Calculations with r2SCAN (VASP 6.6.1) were run on one candidate after the other to find which of 12 point defects in crystals that contain aluminium has a maximum gap near the Fermi level of 1.211 eV, with a tolerance of 0.090 eV.

Earlier calculations provide the distance to the site's neighbours of each candidate, as given in the table below.

| candidate | crystal structure | defect | mean distance to neighbours (Å) |
|---|---|---|---|
| Al2InN3 | P3m1 | Hg-doped, cell of 48 atoms | 2.216 |
| Al3AsP2 | P3m1 | Sn-doped, cell of 54 atoms | 2.591 |
| Al2GaInN4 | I-4 | Zn-doped, cell of 32 atoms | 2.010 |
| ScAlN2 | Cm | Ti-doped, cell of 24 atoms | 2.018 |
| AlGaAsP | Pmm2 | In-doped, cell of 32 atoms | 2.563 |
| Y3Al2InN6 | P31m | 8.33% O | 2.203 |
| AlInAs2 | Cm | Mg-doped, cell of 24 atoms | 2.565 |
| AlBN2 | R3m | Ge-doped, cell of 28 atoms | 1.834 |
| Sr2NbAlO6 | Fm-3m | Cl-doped, cell of 40 atoms | 2.260 |
| Al3As2P | P3m1 | Fe-doped, cell of 24 atoms | 2.408 |
| Al2In3As2P3 | Cm | 11.1% Si | 2.543 |
| AlGa2As3 | P3m1 | Si-doped, cell of 36 atoms | 2.424 |

In earlier results for point defects in crystals that contain aluminium, a larger distance to the site's neighbours usually came with a smaller maximum gap near the Fermi level. Candidates were selected with this in mind. The search opens with Sn-doped Al3AsP2, whose maximum gap near the Fermi level comes out at 0.997 eV. Since the value falls short, a candidate with a smaller distance to the site's neighbours comes next. That is Al2In3As2P3 with 11.1% Si (2.543 Å), which gives 1.393 eV. From a straight line through the two most recent results, the target corresponds to a distance to the site's neighbours of roughly 2.565 Å. The nearest remaining candidate, Mg-doped AlInAs2 (2.565 Å), gives 1.163 eV. The search thus ends with this crystal, which meets the target within the tolerance.